### Screening crystals of three elements by effective hole mass

Among 10 crystals of three elements, the target is an effective hole mass of 0.66 mₑ to within 0.02 mₑ. Calculations use LDA in Elk 10.4.9 and treat one candidate at a time. The geometries come from a prior relaxation with r2SCAN. Earlier calculations already provide the minimum direct gap for each candidate. These values are:

| candidate | structure | minimum direct gap (eV) |
|---|---|---|
| ScAl3N4 | Pm-3m | 1.9 |
| NbInPt | half-Heusler | 0.5 |
| CdPbSe2 | P-4m2 | 1.0 |
| TaAlPt | half-Heusler | 0.5 |
| TaInPt | half-Heusler | 0.9 |
| GaBN2 | P3m1 | 3.4 |
| Th2SeN2 | I4/mmm | 1.8 |
| YGaN2 | P-4m2 | 1.7 |
| ScAlN2 | P4/mmm | 0.6 |
| Al3SbAs2 | P3m1 | 0.5 |

Earlier results for crystals of three elements show that those with a larger minimum direct gap mostly have a larger effective hole mass. This guides the choice of candidates. For TaAlPt, the first candidate, the effective hole mass comes out at 0.19 mₑ. The result falls short of the target. Moving to a larger minimum direct gap, we take YGaN2 (1.7 eV), which gives 1.39 mₑ. A linear estimate from the last two results points to a minimum direct gap near 1.0 eV. The closest remaining candidate is CdPbSe2, at 1.0 eV, with 0.66 mₑ. This is the crystal the search was looking for.